The aim is to find the thickness of a film with (001) faces at which CsBr (rock salt) has a minimum direct gap of 5.319 eV, to within 0.002 eV. Calculations use HSE06 in Quantum ESPRESSO. All crystals entered the calculations in structures previously relaxed with PBEsol. Only the settings 3.6, 7.2, 10.8 and 14.4 Å can be computed, and the search is restricted to them.

Starting from 10.8 Å, the calculation returns 5.312 eV.

The first value is too low, and one point gives no direction. The run at 14.4 Å returns 5.318 eV.

With this, the target is met and the search is complete.